Selecting among crystals that contain gallium by their minimum direct gap

The question here is which of 14 crystals that contain gallium has a minimum direct gap of 1.2 eV to within 0.1 eV. We calculate the minimum direct gap candidate by candidate with PBE+D3(BJ), using Quantum ESPRESSO 7.5.

The table below gives the mean atomic mass of each candidate, which is known beforehand.

| candidate | structure | mean atomic mass (u) |
|---|---|---|
| GaCuSe2 | I-42d | 72.8 |
| AlGa5N6 | P-6m2 | 38.3 |
| GaIn3Se3S | P3m1 | 85.4 |
| AlGa4In3Te8 | P3m1 | 104.4 |
| Ga2SeS | P6_3mc | 62.6 |
| AlGa4In3Se8 | P3m1 | 80.1 |
| LaGaTe3 | P3m1 | 118.3 |
| AlGa4In3S8 | P3m1 | 56.7 |
| GaIn2Se3 | C2/m | 89.4 |
| GaIn3Se3S | Cm | 85.4 |
| GaInSe2 | P6_3mc | 85.6 |
| Ga3Se3N | P-62m | 65.7 |
| GaInSeS | P-3m1 | 73.9 |
| Al2GaB3N6 | Amm2 | 20.0 |

Among crystals that contain gallium, a higher mean atomic mass has mostly gone together with a smaller minimum direct gap in earlier results. This trend guides which candidate we try next.

The first candidate is GaIn3Se3S (P3m1), with a minimum direct gap of 0.5 eV. Being below the target, this calls for a candidate with a lower mean atomic mass. AlGa4In3S8, at 56.7 u, gives 1.2 eV. That result lies within the tolerance, which makes this crystal the one sought. The search took two runs in total.